Runs with PET-OMat-S in UPET 0.3.1 were used to locate the biaxial strain in the (001) plane at which the volume per atom of CoAsP (P2_1) equals 14.440 Å³ to within 0.040 Å³. We can run the calculations at -3.6, -2.4, -1.2 and 0 % and at no other setting.

A first calculation at −2.4 % returns 13.930 Å³.

So far the value is too low. The next setting follows from the fact that stretching a crystal usually gives it more volume, which points to 0 %. Its result is 14.415 Å³.

With this result inside the tolerance, the search is complete after two runs.